### Finding a crystal with a given elastic constant C11 among crystals that contain indium

Of 15 crystals that contain indium, which reaches an elastic constant C11 of 87.7 GPa (tolerance 10.0 GPa)? Each candidate is calculated in turn with WC in SIESTA. Earlier calculations give the following formation energy for the candidates.

| candidate | structure | formation energy (eV/atom) |
|---|---|---|
| In2S3 | R-3c | −0.6370 |
| ScInCu2O4 | P-3m1 | −1.8539 |
| YIn2N3 | P-3m1 | −0.7127 |
| ScInN2 | R-3m | −1.1262 |
| InSb | zinc blende | −0.0785 |
| YIn3N4 | Pm-3m | −0.5042 |
| In2HgTe4 | I-42m | −0.2723 |
| Al2In | CdI2 type | 0.1408 |
| InAgS2 | I-42d | −0.4805 |
| Al2GaInSe6 | R3 | −0.6702 |
| In2O | Pn-3m | −0.3646 |
| InAgSe2 | R-3m | −0.3499 |
| In2BrCl | R-3m | −0.8377 |
| ScInN2 | P4/mmm | −1.0892 |
| InAu | NiAs type | −0.1407 |

For crystals that contain indium, formation energy and elastic constant C11 have mostly moved in opposite directions in earlier results: a higher formation energy, a lower elastic constant C11. Candidates are picked accordingly.

First run on ScInN2 (P4/mmm): 376.3 GPa. The result is too high. The next candidate is Al2In, with a higher formation energy of 0.1408 eV/atom. It gives 84.5 GPa. This crystal meets the target within tolerance, found after two runs. End of search.